The aim here is a density of 8.20 g/cm³ for Mn2ZnNi4Ge (C2/m), accurate to 0.01 g/cm³, and the setting to vary is the strain along [001] under uniaxial stress. All runs use MACE-MPA-0 in MACE 0.3.16. We should keep in mind that runs can only be made at the following settings: -2.4, -1.2, 0, +1.2 and +2.4 %.

The first calculation is done at 0 %. It gives 8.26 g/cm³.

The value so far is too high. Since stretching a crystal usually lowers its density, the next setting should lie on the side this indicates, and so we take +2.4 %, which gives 8.20 g/cm³. That meets the tolerance, and we can stop after two runs.